For Zn3Cd2SeS4 (R3m), the biaxial strain in the (0001) plane that gives a mean nearest-neighbour distance of 2.3790 Å, within 0.0008 Å, is sought with Stillinger-Weber calculations in LAMMPS. The search is limited to runs at -3.6, -2.4, -1.2 and 0 %.

Run one: −3.6 %, with 2.3744 Å. It is known that stretching a crystal usually moves its atoms apart. With the current value too low, the next setting is −1.2 %, giving 2.3847 Å. A straight line through the last two runs reaches the target at about −2.5 %. The nearest available setting, −2.4 %, gives 2.3790 Å. That meets the target of 2.3790 Å within tolerance. The search stops here, after three runs.

The runs above, in sequence:

```
strain (%)  mean nearest-neighbour distance (Å)
−3.6                                     2.3744
−1.2                                     2.3847
−2.4                                     2.3790
```